We sought the biaxial strain in the (11-20) plane at which the mean nearest-neighbour distance of GaCuSeS (P3m1) reaches 2.360 Å within 0.001 Å, using PBE calculations in GPAW. Calculations are available only at the following settings: -1, -0.5, 0, +0.5 and +1 %.

The first setting, +1 %, gives a value of 2.366 Å. Because stretching a crystal usually moves its atoms apart, a value that is too high indicates on which side the target lies. The next run was therefore made at 0 % and yielded 2.355 Å. Drawing a straight line through the two most recent runs gives an estimate of about +0.45 %. The nearest setting available is +0.5 %, which yields 2.360 Å. The tolerance is thus satisfied, and the search terminates after three runs.